Among 15 crystals that contain lanthanum, a bulk modulus of 25.77 GPa, within 6.00 GPa, is sought. Each candidate is calculated in turn with r2SCAN in VASP 6.6.1. For each candidate, the mean nearest-neighbour distance from earlier calculations is:

| candidate | mean nearest-neighbour distance (Å) |
|---|---|
| ThLaAg4 (P6/mmm) | 2.97 |
| LaAlPbO4 (I4mm) | 2.10 |
| LaB6 (Pm-3m) | 1.86 |
| NaLaAsI (P4/mmm) | 3.07 |
| LaH2 (fluorite) | 2.45 |
| LaNbSi2O8 (I-4m2) | 1.74 |
| ThLaRu6B4 (P6/mmm) | 2.35 |
| La2O3 (P-4m2) | 2.41 |
| LaCdHg2 (Heusler) | 3.20 |
| LaAgO2 (R-3m) | 2.14 |
| LaCuO3 (cubic perovskite) | 2.08 |
| NaLaBiI (P4/mmm) | 3.28 |
| LaHg (CsCl type) | 3.38 |
| Ac3La (Cu3Au type) | 3.96 |
| KLaHf2O6 (P4/mmm) | 2.20 |

For crystals that contain lanthanum, earlier results link a larger mean nearest-neighbour distance to a lower bulk modulus in most cases. The choice follows this rule.

Starting with LaAlPbO4 gives a bulk modulus of 157.77 GPa.

This is too high, so the next candidate has a larger mean nearest-neighbour distance: LaHg, with 3.38 Å. It gives 55.07 GPa.

Following a linear estimate, the target should lie at a mean nearest-neighbour distance of about 3.75 Å. No remaining crystal is closer to this than Ac3La, at 3.96 Å. Its result is 21.84 GPa.

That is close enough to the target, and this crystal is the one looked for.